At which biaxial strain in the (100) plane does the volume per atom of Ti3NbO8 (Pmm2) come to 17.75 Å³, within 0.05 Å³? We determine this with r2SCAN in GPAW. Only the settings 0, +1.5, +3 and +4.5 % are open to calculation.

The search begins at 0 %, where the result is 17.42 Å³.

The current result is too low. It is known that stretching a crystal usually gives it more volume. The search accordingly steps to +3 %, where the value becomes 18.08 Å³.

The last two runs, joined by a straight line, point to about +1.5 %. At +1.5 %, the nearest available setting, the result is 17.76 Å³.

This is close enough to the target of 17.75 Å³, which ends the search after three runs.